**Adjusting the pressure to set the volume per atom of GaAlP2 (P3m1)**

For GaAlP2 (P3m1), we search for the pressure that brings the volume per atom to 18.84 Å³ within 0.08 Å³. Each run is a PBEsol calculation in ABINIT. We can run the calculation at 0, 2, 4 and 8 GPa, and at no other setting.

At 0 GPa, the first calculation gives 20.36 Å³. The result so far is too high, and pressure lowers the volume per atom. On that basis the search continues with 4 GPa, which returns 19.51 Å³. Drawing a straight line through the last two results, we expect the target at about 7.2 GPa. The nearest setting we can use is 8 GPa, and it gives 18.82 Å³. That is close enough to the target of 18.84 Å³, and the search stops after three runs.